Target density of Ga2InBi3 (P3m1): scan over biaxial strain in the (0001) plane

Calculations with PBEsol in VASP 6.6.1 were used to find the biaxial strain in the (0001) plane giving Ga2InBi3 (P3m1) a density of 7.22 g/cm³, within 0.01 g/cm³. No runs were possible between or beyond the listed settings, which were -1.6, -0.8, 0, +0.8 and +1.6 %.

The first run, at -1.6 %, gave 7.37 g/cm³.
The value so far was too high. Since stretching a crystal usually lowers its density, the next run used -0.8 %, which gave 7.29 g/cm³.
From the last two runs, a linear estimate pointed to about -0.10 %. At 0 %, the nearest setting available, the result was 7.22 g/cm³.
That met the target of 7.22 g/cm³ within the tolerance, so the search stopped.